Which of 10 crystals that contain cadmium has an effective electron mass of 0.160 mₑ, within 0.007 mₑ? We calculate the effective electron mass with MS2 in GPAW, one candidate at a time. Earlier calculations give the minimum direct gap of each candidate, as the following table lists.

| candidate | minimum direct gap (eV) |
|---|---|
| Cd4TeSeS2 (Cm) | 0.78 |
| Cd2PbSe3 (I-4m2) | 1.16 |
| BeCdSeS (R3m) | 2.31 |
| KCdF3 (cubic perovskite) | 5.18 |
| MgCdSeS (R3m) | 2.13 |
| In2CdS4 (spinel) | 1.86 |
| CdSe (zinc blende) | 0.92 |
| ZnCdSeS (R3m) | 1.48 |
| CdTe (zinc blende) | 1.02 |
| CdSiAs2 (I-42d) | 1.19 |

Earlier results for crystals that contain cadmium guide the search. In these crystals, the effective electron mass is mostly larger when the minimum direct gap is larger.

Starting with KCdF3, we find an effective electron mass of 0.455 mₑ. This is too high, so the next candidate has a smaller minimum direct gap: In2CdS4, with 1.86 eV. It gives 0.141 mₑ. A linear estimate from the last two results points to a minimum direct gap near 2.06 eV. The closest remaining candidate is MgCdSeS (2.13 eV), which yields 0.192 mₑ. The search ends here without a match. The results so far, together with the rule that guides the search, place the wanted crystal at a minimum direct gap between 1.86 eV and 2.13 eV, but none of the untried candidates falls in that range. The closest result is that of In2CdS4, at 0.141 mₑ.